Finding the biaxial strain in the (100) plane that gives HfMn3Fe3SiGe5 (P2) a chosen density

The target is a density of 8.420 g/cm³ for HfMn3Fe3SiGe5 (P2), with a tolerance of 0.020 g/cm³. We vary the biaxial strain in the (100) plane and calculate each setting with MACE-MPA-0 in MACE. The choice is limited to -1.6, -0.8, 0, +0.8 and +1.6 %. Runs at other settings are not possible.

The search begins at 0 %, with a result of 8.379 g/cm³.

The result so far is too low, and stretching a crystal usually lowers its density. On that basis the search continues with -0.8 %, which returns 8.473 g/cm³. The search ends without a match. The target of 8.420 g/cm³ falls between the results for -0.8 % and 0 %, which are neighbours among the available settings, yet both miss it by more than the tolerance. Of the two, 0 % comes closest at 8.379 g/cm³. Interpolating linearly, the target would be reached at about -0.35 %.